### Screening crystals of space group I4/mmm for a desired density

Calculations with PBE in Quantum ESPRESSO are made for one candidate after another, to find which of 13 crystals of space group I4/mmm has a density of 6.37 g/cm³ within 0.50 g/cm³. Each candidate's mean atomic mass is known beforehand and given in the table.

\begin{tabular}{lr}
\hline
candidate & mean atomic mass (u) \\
\hline
Hg2MoO4 & 80.2 \\
AgAuSn & 141.2 \\
Al3In & 48.9 \\
CrHg2O4 & 73.9 \\
SrMg2 & 45.4 \\
BaFe2As2 & 79.8 \\
CdHg2 & 171.2 \\
Co2IrSi6 & 53.2 \\
Pd2Pt & 136.0 \\
Hf2Hg & 185.9 \\
SrCaCr2O4 & 37.0 \\
K4I2O & 60.9 \\
Sc2AlN3 & 26.5 \\
\hline
\end{tabular}

Within crystals of space group I4/mmm, earlier data show that crystals with a higher mean atomic mass mostly also have a higher density. This is used to direct the search. The calculation for Pd2Pt, the first candidate, gives a density of 14.68 g/cm³. Since the result is too high, SrCaCr2O4 is chosen next for its lower mean atomic mass of 37.0 u. The result is 4.68 g/cm³. Drawing a straight line through the two latest results gives a mean atomic mass of about 53.7 u. Co2IrSi6, with 53.2 u, is closest among those left and yields 6.46 g/cm³. This lies within the tolerance of the target, and the crystal is the one looked for. The search ends after three runs.